Here the question is at which biaxial strain in the (11-20) plane the mean nearest-neighbour distance of Al2AsP (P3m1) comes to 2.350 Å (within 0.003 Å). Calculations with PBE+D3 in CP2K provide the answer. Runs are available at -4.5, -3, -1.5 and 0 % and at no other settings.

A first run at 0 % returns 2.405 Å. The value so far is too high. Since stretching a crystal usually moves its atoms apart, the next run moved to -3 %, which gave 2.364 Å. Following a straight line through the two most recent runs, we expect the target around -4.0 %. At -4.5 %, the nearest available setting, we obtain 2.349 Å. That result lies within the tolerance, and no further runs were needed. The search took three runs in total.